Searching crystals that contain tungsten for a target mean nearest-neighbour distance

Using HSE06 in the unnamed code, we look through 12 crystals that contain tungsten one by one for a mean nearest-neighbour distance of 2.31 Å, within 0.02 Å. Below, each candidate is listed with its known mean atomic mass.

<table>
<tr><th>candidate</th><th>mean atomic mass (u)</th></tr>
<tr><td>Ti2CoW (P4/mmm)</td><td>84.6</td></tr>
<tr><td>Ta2RuW (Heusler)</td><td>161.7</td></tr>
<tr><td>AlGaW2S8 (Cm)</td><td>60.1</td></tr>
<tr><td>V3Ir4W (Imm2)</td><td>138.2</td></tr>
<tr><td>WB2 (P6/mmm)</td><td>68.5</td></tr>
<tr><td>NbAl2W5 (P-4m2)</td><td>133.3</td></tr>
<tr><td>W6Si2Ge (P-62m)</td><td>136.9</td></tr>
<tr><td>W2C (Pnnm)</td><td>126.6</td></tr>
<tr><td>ZrNb2WN4 (P3m1)</td><td>64.6</td></tr>
<tr><td>Ru2WMo (P4/mmm)</td><td>120.5</td></tr>
<tr><td>WN (WC type)</td><td>98.9</td></tr>
<tr><td>AlWSe2S2 (Cmmm)</td><td>72.1</td></tr>
</table>

Among crystals that contain tungsten, a higher mean atomic mass has mostly gone with a larger mean nearest-neighbour distance in earlier results. We use this to choose the next candidate. The search begins with AlWSe2S2, giving 2.39 Å. The result is too high. Choosing a lower mean atomic mass, we take AlGaW2S8, whose mean atomic mass is 60.1 u, and get 2.31 Å. This is the crystal in question, found after two runs.